### The biaxial strain in the (001) plane at which MgSe (rock salt) reaches a target birefringence

We want to find the biaxial strain in the (001) plane at which the birefringence of MgSe (rock salt) reaches 0.012, within 0.002. We answer this with calculations using PBEsol in VASP 6.6.1. Only the following settings are possible for the runs: -1.2, 0, +1.2 and +2.4 %.

The first run is at +2.4 %. It gives -0.025. The search started at one end of the range, and the result was too low. That leaves only the settings on one side. I chose 0 % for the next run. The result was 0.000. Fitting a straight line to the last two runs, we expect the target at about −1.2 %. We run at −1.2 %, as close as we can get. The result is 0.013. That is close enough to the target of 0.012. The search stops here.